Solving for the pressure at which Ti2MoN3 (P-3m1) reaches a target volume per atom

We seek the pressure at which Ti2MoN3 (P-3m1) has a volume per atom of 9.385 Å³, within 0.006 Å³. The calculations use PBEsol in VASP 6.6.1. Only the following settings can be computed: 0, 1.5, 3 and 4.5 GPa.

First run: at 0 GPa, the value is 9.470 Å³.

The value so far is too high. We know that pressure lowers the volume per atom. The next setting is therefore 3 GPa. It gives 9.383 Å³.

The target of 9.385 Å³ is met within the tolerance. The search stops here.

For exactly 9.385 Å³, interpolation gives a setting of about 2.93 GPa.